We look for the biaxial strain in the (001) plane that brings the mean nearest-neighbour distance of ZrSiO4 (I4_1/amd) to 1.6775 Å, allowing a deviation of 0.0010 Å. The runs are rigid-ion Morse calculations carried out in LAMMPS 22 Jul 2025. Here the available settings are -1.5, -0.75, 0, +0.75 and +1.5 %, and results exist for no others.

The search opens with a run at 0 %, which gives 1.6823 Å.

As the value we have is too high, we use the fact that stretching a crystal usually moves its atoms apart to decide where to go next. This points to -0.75 %, for which the calculation gives 1.6772 Å. This is within the tolerance, so the search ends here after two runs.